Question: which of 11 point defects in crystals that contain tellurium has a substitution energy of 1.314 eV, within 0.100 eV? The substitution energy is calculated with rev-vdW-DF2 in Quantum ESPRESSO, one candidate at a time.

Each candidate has a known change in volume per atom from earlier work. The values are these:

```json
[
  {"candidate": "WMoTe3S", "crystal structure": "P-3m1", "defect": "Sb-doped, cell of 36 atoms", "change in volume (%)": -0.6},
  {"candidate": "TaMoTe2S2", "crystal structure": "P-6m2", "defect": "Sb-doped, cell of 24 atoms", "change in volume (%)": 5.8},
  {"candidate": "TiMoTe4", "crystal structure": "P-6m2", "defect": "I-doped, cell of 24 atoms", "change in volume (%)": 0.2},
  {"candidate": "TaMoTeSe3", "crystal structure": "P3m1", "defect": "N-doped, cell of 24 atoms", "change in volume (%)": -1.1},
  {"candidate": "TiPtTe2Se2", "crystal structure": "Pm", "defect": "S-doped, cell of 24 atoms", "change in volume (%)": -0.6},
  {"candidate": "Sc2Ge2Te5", "crystal structure": "P-3m1", "defect": "Sb-doped, cell of 36 atoms", "change in volume (%)": -0.8},
  {"candidate": "TiTe2", "crystal structure": "CdI2 type", "defect": "Bi-doped, cell of 27 atoms", "change in volume (%)": -0.2},
  {"candidate": "TiMoTe2S2", "crystal structure": "P-6m2", "defect": "In-doped, cell of 24 atoms", "change in volume (%)": 4.4},
  {"candidate": "Mo2Te3Se", "crystal structure": "P-6m2", "defect": "Sb-doped, cell of 36 atoms", "change in volume (%)": 0.1},
  {"candidate": "MoTeSe", "crystal structure": "P6_3mc", "defect": "Bi-doped, cell of 24 atoms", "change in volume (%)": -0.5},
  {"candidate": "W2TeS3", "crystal structure": "P3m1", "defect": "As-doped, cell of 24 atoms", "change in volume (%)": -0.2}
]
```

Among point defects in crystals that contain tellurium, earlier results link the two properties. When the change in volume per atom is larger, the substitution energy is mostly higher. The choice follows this.

Start with Bi-doped TiTe2. Result: 1.187 eV. The last result is too low. So a crystal with a larger change in volume per atom is next: Sb-doped Mo2Te3Se, with 0.1 %. It gives 1.410 eV. This is the crystal that was sought.